## Finding a crystal with a given volume per atom among crystals that contain tellurium

Our task is to find, among 10 crystals that contain tellurium, a crystal with a volume per atom of 39.88 Å³, within 0.70 Å³. Each candidate is calculated in turn with PBE, using GPAW.

As a guide, the following table gives the known mean atomic mass of each candidate.

```
candidate,structure,mean atomic mass (u)
Mg2CdTe2Se,P3m1,83
MgCd2Te3,P3m1,105
RuMoTe2Se2,P2/m,102
ZnHg2Te3,C2,142
CaMgTe4,P2_1/c,96
KAuTe5,Ibam,125
NbTeO,Cmmm,79
Al2TeO2,I4/mmm,43
AlCuTe2,I-42d,86
Zn3BeTe4,Cm,89
```

Since earlier results for crystals that contain tellurium mostly pair a higher mean atomic mass with a larger volume per atom, we can use the mean atomic mass to steer the search among these candidates. We start with Al2TeO2, whose volume per atom comes out as 14.28 Å³. Since the value is too low, the search turns to a higher mean atomic mass, choosing KAuTe5 (125 u). It gives 39.57 Å³. Since this is within the tolerance of the target, this crystal is the one we were looking for.